## Finding the biaxial strain in the (10-10) plane that gives ZnAlAsS (R3m) a chosen mean nearest-neighbour distance

We ask at which biaxial strain in the (10-10) plane the mean nearest-neighbour distance of ZnAlAsS (R3m) reaches 2.3797 Å within 0.0010 Å, and answer this with PBEsol calculations in SIESTA 5.4.2. We compute this quantity only at 0, +1, +2 and +3 %.

We start at 0 % and obtain 2.3715 Å.

So far the value is too low. The known trend that stretching a crystal usually moves its atoms apart points toward +2 %, and the run there produces 2.3881 Å.

A linear estimate from the last two runs puts the target near +1.0 %, so we run at +1 %, the closest available setting, and obtain 2.3798 Å.

With this value inside the tolerance around the target of 2.3797 Å, the search concludes.